Finding the biaxial strain in the (001) plane that gives MnNiF4 (Cmmm) a target volume per atom

The question addressed here is what biaxial strain in the (001) plane gives MnNiF4 (Cmmm) a volume per atom of 11.998 Å³, to within 0.020 Å³. Each step is a calculation with PBEsol, carried out in VASP 6.6.1. The available settings are limited to -2, -1, 0, +1 and +2 %.

The search begins at 0 %, which yields 11.764 Å³. It is known that stretching a crystal usually gives it more volume. As the value at this point was too low, +1 % was chosen next and returned 11.885 Å³. On a straight-line estimate the target falls at about +1.9 %, so the next run is at the nearest setting, +2 %. It gives 12.011 Å³. This meets the target within the tolerance, and the search finished after three runs.